**Finding the share of I replaced by Cl that gives CuI (zinc blende) the wanted lattice parameter a**

Using SevenNet-0 in SevenNet 0.13.0, we look for the share of I replaced by Cl at which the lattice parameter a of CuI (zinc blende) equals 5.3954 Å to within 0.0300 Å. Keep in mind that calculations are available only at 0, 25, 50, 75 and 100 %, so the answer has to be one of these settings.

A first run at 25 % gives 5.9130 Å. Too high. To learn which direction helps, we make a second run at 75 % and obtain 5.5824 Å. Continuing in the same direction to 100 %, we find 5.4130 Å. The target is met within the tolerance, and the search is complete.